For NaNO3 (R-3c), we look for the pressure that gives a maximum zone-centre phonon frequency without LO shift of 1381.8 cm⁻¹ (within 2.0 cm⁻¹). Calculations with PBE in VASP will tell us. The available settings are 0, 1.5, 3 and 6 GPa. No values in between can be computed here.

We begin with a run at 0 GPa. It returns 1368.1 cm⁻¹. We started at the extreme setting. The value was too low. So we can only move in one direction, and 3 GPa comes next. It gives 1393.6 cm⁻¹.

Draw a straight line through the last two runs. It reaches the target at about 1.6 GPa. The nearest available setting is 1.5 GPa. It gives 1381.5 cm⁻¹. This is within the tolerance, and the search ends. In total we made three runs.

Here is the full list of runs. The order is the order of calculation.

| pressure (GPa) | max. phonon at Γ, no LO shift (cm⁻¹) |
|---|---|
| 0 | 1368.1 |
| 3 | 1393.6 |
| 1.5 | 1381.5 |